The question is which share of Ir replaced by Fe brings the density of Ni4Ir5 (I4/mmm) to 17.540 g/cm³, within 0.400 g/cm³. Calculations with PBEsol in VASP answer it. The available settings are 0, 40, 60, 80 and 100 %. No others can be run.

First setting: 100 %. Result: 8.786 g/cm³. The first setting lay at the edge of the range. The resulting value was too low. The search could only continue in one direction. It continued with 80 %. The value there is 10.730 g/cm³.

A straight line through the last two results points to roughly 10 %. The next run uses 0 %, the nearest setting. It yields 17.396 g/cm³. The result lies within the tolerance. No further runs are needed.

All runs appear below in the order in which they were made.

```
share replaced (%)  density (g/cm³)
100                           8.786
80                           10.730
0                            17.396
```